## Finding the share of Si replaced by Al that gives Ta3Si3C5 (Cm) a chosen lattice parameter a

In this example, the question is at which share of Si replaced by Al the lattice parameter a of Ta3Si3C5 (Cm) reaches 5.2997 Å, within 0.0100 Å. To answer it, we run calculations with PBEsol in GPAW. In this tutorial, the only settings we can run are 0, 33.3, 66.7 and 100 %.

The first calculation, at 0 %, gives 4.5376 Å.

Because we started at an extreme setting and the result was too low, there is only one direction left to go. Next comes 33.3 %, which gives 4.5735 Å.

Since the last step helped but did not go far enough, we continue to 66.7 %, which yields 5.2674 Å.

The last step went the right way but not far enough, so we go further, to 100 %. This gives 5.3401 Å.

Neighbouring settings 66.7 % and 100 % bracket the target of 5.2997 Å, yet neither comes within the tolerance, so no setting works here. Of the two, 66.7 % comes closest, giving 5.2674 Å. Drawing a straight line between the two results, we would reach the target at about 81 %.

All of the runs discussed so far are collected in the following table, from first to last.

```
share replaced (%)   a (Å)
0                   4.5376
33.3                4.5735
66.7                5.2674
100                 5.3401
```